**Finding the share of N replaced by S that gives TaNbN2 (P-3m1) a wanted density of states near the Fermi level**

For TaNbN2 (P-3m1), we look for the share of N replaced by S that brings the density of states near the Fermi level to 0.297 states/eV per atom, within 0.007 states/eV per atom. Each setting is calculated with rMS-RPBEl, using VASP 6.6.1. All structures used here come from an earlier relaxation with r2SCAN. Possible runs are restricted to the settings 0, 5.56, 12.5 and 25 %.

Starting at 12.5 %, the value comes out as 0.331 states/eV per atom. This is too high, and one run does not show which way to go, so a second run is made at 5.56 %. It gives 0.295 states/eV per atom.

The run at 5.56 % gives 0.295 states/eV per atom, close enough to 0.297 states/eV per atom. The search is finished after two runs. Exactly 0.297 states/eV per atom would correspond to about 5.95 %, interpolated between the runs.